Tuning the strain normal to the plane of ScGaP2O8 (P-4) by biaxial strain in the (001) plane

The aim is to find the biaxial strain in the (001) plane that gives ScGaP2O8 (P-4) a strain normal to the plane of 0.631 %, to within 0.100 %. Runs with PET-OMAD-S in UPET 0.3.1 settle the question. Runs are available only at the following settings: -2, -1, +1 and +2 %.

At −2 %, the starting point, the result is 1.240 %.

So far the result is too high. It is known that a crystal that is stretched in a plane usually gets thinner across it, which points the search toward +1 %. That run gives −0.549 %.

From a straight line through the two latest results, the target should be reached at roughly −1.0 %. At −1 %, the nearest setting available, the result is 0.638 %.

This is close enough to 0.631 %, so no further runs are needed.